Target: a mean nearest-neighbour distance of 2.4423 Å (within 0.0020 Å) for YNi2Si2 (I4/mmm). The pressure is varied and each setting is calculated with PW91 in SIESTA 5.4.2. The entries for this crystal cover 0, 2, 4, 6 and 8 GPa and no other settings.

At 8 GPa, the starting point, the result is 2.4230 Å. So far the value is too low. It is known that pressure usually brings the atoms closer together. Accordingly 4 GPa is tried next and yields 2.4424 Å. This value is close enough to 2.4423 Å, so no further runs are needed. Total: two runs.